Biaxial strain in the (001) plane as a means to set the volume per atom of Al4CoNiRu2 (Cmmm)

For Al4CoNiRu2 (Cmmm), the volume per atom is to reach 12.35 Å³, within 0.02 Å³. The biaxial strain in the (001) plane needed for this is found with PBEsol calculations in CP2K. Values can be obtained at -3, -2, -1 and 0 %, but not in between.

Starting at −3 %, the value is 12.11 Å³.

So far the value is too low. It is known that stretching a crystal usually gives it more volume. The search therefore moves to −1 %, which gives 12.35 Å³.

This meets the target of 12.35 Å³ within the tolerance. The search is complete.